Pressure as a handle on the lattice parameter c of Si3Ge (P2_1/m)

At which pressure does the lattice parameter c of Si3Ge (P2_1/m) reach 6.71 Å, to within 0.01 Å? We answer this with PET-OMat-S calculations in UPET 0.3.1. Runs are possible only at the following settings: 0, 1.5, 3 and 4.5 GPa.

Our first run is at 0 GPa. It yields 6.76 Å.

The value so far is too high. Since pressure usually shortens the lattice parameters, the next run uses 1.5 GPa, which gives 6.71 Å.

This is within the tolerance, so the search ends here.